Calculations with PBEsol in SIESTA are used to answer one question: at which thickness of a film with (11-20) faces does TaN (WC type) reach a work function of 3.833 eV, within 0.010 eV? The available settings are limited to 4.4, 5.9, 7.3 and 8.8 Å. Other settings cannot be computed.

We start at 5.9 Å. The result is 4.028 eV.

We are above the target so far. To learn which way to go, we calculate at 4.4 Å as well, which gives 3.831 eV. That is close enough to 3.833 eV, and we can stop here.